**The refractive index across crystals of three elements and the search for a chosen value**

This section seeks, among 9 crystals of three elements, a crystal whose refractive index equals 2.40 to within 0.03, with each candidate calculated in turn using PBEsol as implemented in VASP. The table below gives the band gap of the candidates, taken from earlier calculations.

| candidate | band gap (eV) |
|---|---|
| AsP2N5 (Cm) | 2.43 |
| CaGeN2 (R-3m) | 0.78 |
| Ba2ZrO4 (I4/mmm) | 3.04 |
| Cs2ClF (P4/mbm) | 4.77 |
| Si2GeN4 (I-42d) | 3.26 |
| CsCu2Cl3 (Cmcm) | 1.94 |
| Mg3P2O8 (R-3m) | 4.75 |
| Zn2BeS3 (R3m) | 2.78 |
| YAgS2 (P3m1) | 1.95 |

The choice of candidates is guided by earlier results for crystals of three elements, in which the refractive index is mostly lower where the band gap is larger.

The first crystal calculated is Cs2ClF, which gives 1.64. The result is too low, so a candidate with a smaller band gap is needed, and YAgS2, at 1.95 eV, gives 2.73. The last two results, joined by a straight line, point to a band gap of about 2.80 eV. The search therefore continues with Zn2BeS3, whose band gap of 2.78 eV is the closest among those left, and obtains 2.41. This crystal thus meets the target of 2.40, which concludes the search.